### Search among crystals that contain aluminium for a chosen minimum direct gap

The target is a minimum direct gap of 1.723 eV, with a tolerance of 0.200 eV. The candidates are 10 crystals that contain aluminium. The minimum direct gap comes from PBE+D3(BJ) calculations in Quantum ESPRESSO 7.5, one crystal at a time. The crystal structures had been relaxed with PBE before these calculations.

Each candidate is listed below with its mean atomic mass, which is already known.

```
candidate	mean atomic mass (u)
NaAlO2 (R-3m)	20.5
Al5SbAs2P2 (R3m)	46.8
Al4SbAs2P (Pm)	51.3
AlB5P6 (Cm)	22.2
AlInO3 (Imma)	38.0
Al2InP3 (Pmm2)	43.6
Al2O3 (R-3)	20.4
Al2BN3 (Immm)	17.8
Al4Sb2AsP (Pm)	57.2
AlGa2N3 (Cc)	34.7
```

Earlier data on crystals that contain aluminium link the mean atomic mass to the minimum direct gap. A higher mean atomic mass there mostly means a smaller minimum direct gap. This directs the search. The first candidate is NaAlO2. Its minimum direct gap comes out at 4.773 eV. Above the target. The search turns to Al5SbAs2P2, whose mean atomic mass is 46.8 u, a higher value. Its result is 0.621 eV. Linear estimate from the last two results: mean atomic mass of about 39.8 u. Nearest remaining candidate: AlInO3, at 38.0 u. Result: 1.775 eV. This crystal is the one sought. The search ends.